Among 10 crystals that contain phosphorus, which one has a minimum direct gap of 0.987 eV, within 0.020 eV? I find out with vdW-DF-C09 calculations in SIESTA 5.4.2, one crystal at a time. The following table gives the known mean atomic mass of every candidate.

| candidate | structure | mean atomic mass (u) |
|---|---|---|
| Ga2InP3 | R3 | 57.86 |
| In6AsP5 | P3m1 | 76.56 |
| Ga6AsP5 | P3m1 | 54.01 |
| SrZn2P2 | P-3m1 | 56.07 |
| Rb2Mg2SbP | P4mm | 62.05 |
| PSeS | C2/m | 47.34 |
| Al6SbAsP4 | C222 | 40.21 |
| Al6AsP5 | P3m1 | 32.64 |
| GaBP2 | P3m1 | 35.62 |
| InBSbP | R3m | 69.59 |

For crystals that contain phosphorus, a higher mean atomic mass has mostly gone with a smaller minimum direct gap in earlier results, and this guides my choice.

My first calculation is for InBSbP, which gives 0.691 eV.

Too low. The next candidate should have a lower mean atomic mass, so I pick Ga2InP3 (57.86 u), which gives 0.828 eV.

By a straight line through the two latest results, the target should lie at a mean atomic mass near 44.25 u. The remaining crystal closest to this is PSeS (47.34 u). Its result is 0.593 eV.

The result for PSeS moved away from the target, against the rule of thumb, so mean atomic mass is not all that counts. I continue the search. Since the value is too low, I move to GaBP2, whose mean atomic mass is lower at 35.62 u. The result is 0.987 eV.

So this crystal is the one I wanted, and I stop here.